The question is at which strain along [100] under uniaxial stress the minimum direct gap of SrTi2PbO6 (I4mm) reaches 2.106 eV, within 0.004 eV. Calculations with PBE in VASP answer it. Runs are available only at the following settings: -1.5, -0.75, 0, +0.75 and +1.5 %.

The search starts at +1.5 %. The value there is 2.083 eV.

The opening run used the extreme setting at one end. Its value lay below the target. The remaining candidates all lie on one side of it. Of these, +0.75 % comes next. It yields 2.108 eV.

The result matches the target of 2.106 eV within the tolerance. The search stops after two runs.